## Search over volume per atom for a target band gap of BaTe (CsCl type)

Calculations with PBEsol in VASP 6.6.1 were used to find at which volume per atom the band gap of BaTe (CsCl type) came to 0.65 eV, within 0.02 eV. The calculations could be set up only at the following settings: 34.315, 35.42, 35.909, 38.242 and 39.009 Å³.

The search began at 35.42 Å³, which gave 0.47 eV.

Since the result was too low and a single run did not show the direction, 38.242 Å³ was tried next. The value there was 0.66 eV.

That value was close enough to 0.65 eV, and the search stopped there, having taken two runs.